**Screening crystals of two elements for a target band gap**

This entry follows a search through 8 crystals of two elements for a band gap of 0.95 eV, within 0.10 eV. Each candidate is calculated in turn with AM05+SOC, using VASP. All geometries were relaxed with PBEsol first, and the values here were calculated on those.

The table below gives the known mean atomic mass of each candidate.

```json
[
  {"candidate": "ZrC", "structure": "P6_3mc", "mean atomic mass (u)": 52},
  {"candidate": "TaN", "structure": "WC type", "mean atomic mass (u)": 97},
  {"candidate": "SnO2", "structure": "rutile", "mean atomic mass (u)": 50},
  {"candidate": "Sn3As2", "structure": "Pn-3m", "mean atomic mass (u)": 101},
  {"candidate": "NaF", "structure": "rock salt", "mean atomic mass (u)": 21},
  {"candidate": "NaH", "structure": "rock salt", "mean atomic mass (u)": 12},
  {"candidate": "SnC", "structure": "P6_3mc", "mean atomic mass (u)": 65},
  {"candidate": "LaC2", "structure": "I4/mmm", "mean atomic mass (u)": 54}
]
```

For crystals of two elements, earlier results point to a rule: a higher mean atomic mass usually means a smaller band gap. That guides the choice of candidates.

The search begins with NaH, at 3.67 eV. Too high. We move to a higher mean atomic mass and try SnO2 (50 u), which gives 0.97 eV. This is the crystal the search was after, found after two runs.